# Selecting one of the crystals of space group Fm-3m by its band gap

The search looks among 10 crystals of space group Fm-3m for one with a band gap of 9.169 eV, within 0.200 eV. Each candidate is calculated in turn with HSE06@PBE in GPAW. The calculations used structures relaxed beforehand with PBE. The mean atomic mass of each candidate is already known. It is listed below.

```
candidate   mean atomic mass (u)
BiF3                          66
Cs2TlBiI6                    144
KPb2IO6                       68
AsF3                          33
Cs2NaYCl6                     59
SbF3                          45
Cs2LiLuCl6                    66
KNaZn2F6                      31
RbKMg2F6                      29
K2NaAlF6                      24
```

Earlier results for crystals of space group Fm-3m suggest a rule. A higher mean atomic mass mostly comes with a smaller band gap. Candidates were chosen with this in mind. The first calculation, for Cs2LiLuCl6, gives 6.879 eV. This falls short of the target. KNaZn2F6 is chosen next, since its mean atomic mass of 31 u is lower. The result is 5.875 eV. The result for KNaZn2F6 goes against the rule of thumb. It lies further from the target. Factors other than the mean atomic mass matter as well. The search goes on. To bring the value up, K2NaAlF6 is taken next, since its mean atomic mass is lower (24 u). The result is 9.079 eV. This crystal is therefore the one sought.